**Matching a desired formation energy across crystals that contain vanadium**

We seek, among 14 crystals that contain vanadium, a crystal whose formation energy equals -0.41 eV/atom to within 0.05 eV/atom, calculating the formation energy of each candidate in turn with UPET using PET-OMAD-S. Previous calculations have established the volume per atom for each candidate, and the table that follows gathers these results.

| candidate | structure | volume per atom (Å³) |
|---|---|---|
| TaV | P2_1/m | 15.42 |
| NbV5C3 | P31m | 11.13 |
| NbVAsP | Imm2 | 15.08 |
| Nb7V | P2/m | 17.01 |
| Li3V3SeS5 | Cm | 14.57 |
| HfV2N3 | P-3m1 | 9.50 |
| V12CdHgGe2 | Fm-3 | 13.76 |
| Nb4V2C3 | C2/m | 12.81 |
| TaNbV4N6 | Amm2 | 9.07 |
| TaVMoC2 | R3m | 11.25 |
| V2Ru3MoSi3 | Amm2 | 13.44 |
| TiVW2N2 | Imm2 | 11.41 |
| V3Pt4 | I4/mmm | 14.29 |
| VPdGe | P4/nmm | 14.40 |

For crystals that contain vanadium, earlier results show that the volume per atom and the formation energy mostly rise together, with a larger volume per atom usually coinciding with a higher formation energy, and the search made use of this. The first candidate is NbV5C3, whose formation energy comes out as -0.52 eV/atom. Since the target is undershot, the next candidate is TaVMoC2, whose volume per atom is larger at 11.25 Å³, and it returns -0.47 eV/atom. Too low a result leads next to TiVW2N2, whose volume per atom of 11.41 Å³ is larger, and the calculation gives -0.74 eV/atom. That TiVW2N2 moves the result away from the target shows the limits of the rule of thumb, since the volume per atom is not all that counts. Since the target is undershot, the next candidate is V2Ru3MoSi3, whose volume per atom is larger at 13.44 Å³, and it returns -0.49 eV/atom. The linear estimate points to a volume per atom of about 14.09 Å³, and among the crystals still available V3Pt4, at 14.29 Å³, lies closest. It gives -0.43 eV/atom. The crystal thus satisfies the requirement, and the search concluded after five runs.